Which crystal, of 11 crystals that contain molybdenum, reaches a formation energy of −0.81 eV/atom, within 0.03 eV/atom? Candidates are calculated singly with PBE+D3(BJ) in VASP. Each candidate's volume per atom is already known from earlier calculations, as listed below.

```
candidate     structure  volume per atom (Å³)
Ta2ReMoTe4S4         Pm                  21.1
ReMoSe3S           P3m1                  18.9
ReW2MoS8           P3m1                  17.2
Mo2TeSe3          P-3m1                  20.8
TiTaMo2S8          P3m1                  17.9
Ta2Mo2Te3Se5       P3m1                  22.0
MoPI             P6_3mc                  19.9
WMoTe4            P-6m2                  24.2
W3MoTe5Se3           Pm                  23.1
W2Mo2TeSe7           Pm                  20.4
Nb2Mo2Se7S         P3m1                  20.1
```

Earlier results for crystals that contain molybdenum show that those with a larger volume per atom mostly have a higher formation energy. This guides the choice of candidate.

The first candidate is MoPI, with a formation energy of −0.14 eV/atom.

The last result is too high. A smaller volume per atom points to ReW2MoS8 (17.2 Å³), which gives −0.82 eV/atom.

This is the crystal that was looked for, so the search ends.